The aim was to find the strain along [0001] under uniaxial stress at which the minimum optical phonon frequency of NiTe (NiAs type) reached 99.78 cm⁻¹ within 0.60 cm⁻¹. This was determined from PBEsol calculations in VASP. The grid of settings comprised -3, -2, -1 and 0 % only.

The first run, at 0 %, gave 100.81 cm⁻¹. The starting run was made at the end of the available range, and its value was too high. Only settings on one side were left, and -2 % was tried next. It gave 94.19 cm⁻¹. Because the target fell between the results for -2 % and 0 %, the search continued at -1 %, which lies between them. The result was 97.88 cm⁻¹. The settings -1 % and 0 % are neighbours, and the target of 99.78 cm⁻¹ lay between their results. Neither result fell within the tolerance, so the search ended without a match. The closest was 0 % at 100.81 cm⁻¹. A linear estimate between the two put the target near -0.4 %.